# Which pressure sets the density of Pd4SiGe3 (P2_1/m) to a given value

For Pd4SiGe3 (P2_1/m), I searched for the pressure that gives a density of 9.186 g/cm³ within 0.030 g/cm³, using r2SCAN in the unnamed plane-wave code. Only 0, 3, 6, 9 and 12 GPa can be run, and nothing in between.

At 3 GPa the result is 9.004 g/cm³.

The value so far is too low. Since pressure raises the density, the next setting to try is 9 GPa, which gives 9.326 g/cm³.

A straight line through the last two runs hits the target at about 6.4 GPa. The nearest available setting is 6 GPa, which gives 9.170 g/cm³.

That is within the tolerance of the target, so the search stops here after three runs.

The table below lists every run from this procedure in the order it was carried out.

```
pressure (GPa),density (g/cm³)
3,9.004
9,9.326
6,9.170
```